The aim was to find the thickness of a film with (11-20) faces that brings the band gap of Cd2TeSe (P3m1) to 1.667 eV, within a tolerance of 0.050 eV, on the basis of LDA calculations carried out in Quantum ESPRESSO. Runs can be carried out only at 4.4, 6.6, 8.8 and 11 Å, with no intermediate settings.

We began at 11 Å, which yields 1.180 eV. With the first run placed at one end of the range of settings and its result too low, all remaining candidates lie on a single side. Among them, 8.8 Å comes next, and it gives 1.446 eV. The value approaches the target but does not yet reach it. Going further, to 6.6 Å, gives 1.635 eV. This agrees with the target of 1.667 eV within the tolerance, and the search therefore ends here.